## Control of ionisation energy in GaS (P6_3/mmc) by number of layers

In this example, runs with PBE+D3(BJ) in VASP are made at different settings of number of layers until the ionisation energy of GaS (P6_3/mmc) lies within 0.1 eV of 6.2 eV. Runs can be carried out at 1, 2, 3 and 4 layers, and at no other setting.

Starting at 3 layers, the calculation gives 5.8 eV. The value is below the target. Since a single point gives no direction, a second run follows at 1 layer. It gives 6.3 eV. The target is reached within the tolerance after two runs, and the search ends here.